For ZrHfO4 (Pc), we look for the biaxial strain in the (010) plane that gives a band gap of 4.046 eV, to within 0.010 eV. Each run is a PBEsol calculation in VASP 6.6.1. We can carry out runs at -1, 0, +1 and +2 % and at no other settings.

Our first calculation is made at 0 %. It gives 3.970 eV.

This is too low, and a single run does not tell us which way to go. A second run at +2 % gives 3.764 eV.

The last two points, joined by a straight line, reach the target at about −0.7 %. At −1 %, the nearest setting, the result is 4.047 eV.

This is within the tolerance, and the search ends here after three runs.

For reference, every run from the steps above is collected in the following table, in the order in which it was made.

\begin{tabular}{lr}
\hline
strain (\%) & band gap (eV) \\
\hline
0 & 3.970 \\
2 & 3.764 \\
-1 & 4.047 \\
\hline
\end{tabular}